This section locates the strain along [0001] under uniaxial stress at which the calculated density of AlGa2As2P (P3m1) equals 4.27 g/cm³, within 0.01 g/cm³. All runs use PBE in the unnamed code. The accessible settings are restricted to -2.4, -1.2, 0, +1.2 and +2.4 %.

We start at 0 % and obtain 4.24 g/cm³. -1.2 % is chosen next because the value is too low and stretching a crystal usually lowers its density. This run gives 4.27 g/cm³. No further adjustment is required, as this result meets the tolerance.